### Matching a required density within crystals of two elements

We calculate the density of 10 crystals of two elements one by one with PBE+SOC in VASP 6.6.1 until one lands within 0.10 g/cm³ of 2.88 g/cm³. The mean atomic mass is known beforehand for each candidate:

| candidate | mean atomic mass (u) |
|---|---|
| BaS (rock salt) | 84.70 |
| MoSb (zinc blende) | 108.86 |
| CdS (zinc blende) | 72.23 |
| RbBr (CsCl type) | 82.69 |
| NbAs (rock salt) | 83.91 |
| TiS2 (Cm) | 37.33 |
| GaN (zinc blende) | 41.87 |
| Li2Se (antifluorite) | 30.95 |
| BAs (zinc blende) | 42.87 |
| KI (rock salt) | 83.00 |

Earlier results for crystals of two elements show that a higher mean atomic mass mostly goes with a higher density. This guides the choice of the next candidate.

We start with CdS, which gives 4.59 g/cm³. To bring the value down, we pick a crystal with a lower mean atomic mass, BAs at 42.87 u. It gives 5.09 g/cm³. BAs breaks the rule of thumb and moves the value away from the target. Other factors besides mean atomic mass clearly matter, so the search proceeds. To bring the value down, we pick a crystal with a lower mean atomic mass, Li2Se at 30.95 u. It gives 2.85 g/cm³. That result matches the target within the tolerance, and this crystal is the one the search looks for.